Picking one of the crystals that contain sulfur by its elastic constant C12

The task is to find, among 11 crystals that contain sulfur, a crystal whose elastic constant C12 is 190.9 GPa to within 5.0 GPa. Each candidate is calculated in turn with PBEsol, using the unnamed code. The following table shows the mean nearest-neighbour distance for each candidate, as obtained in earlier calculations.

```
candidate         structure  mean nearest-neighbour distance (Å)
VS2                  rutile                               2.2736
YS                rock salt                               2.7300
MnS               rock salt                               2.4783
Cu2ZnSnS4             I-42m                               2.2992
Ba2ZrTiS6             Fm-3m                               2.6000
ZnAg2SnS4             I-42m                               2.3908
CeS               rock salt                               2.8013
TiS2                 rutile                               2.3483
BaTiS3     cubic perovskite                               2.5749
LaS               rock salt                               2.9028
PbS               rock salt                               2.9509
```

Earlier results for crystals that contain sulfur show that those with a larger mean nearest-neighbour distance mostly have a lower elastic constant C12, and we use this to guide the choice of candidates. The first candidate is YS, and the calculation gives 27.8 GPa. Since we are below the target, the next candidate should have a smaller mean nearest-neighbour distance. We choose VS2, whose mean nearest-neighbour distance is 2.2736 Å, and get 192.7 GPa. This is the crystal we wanted, found after two runs.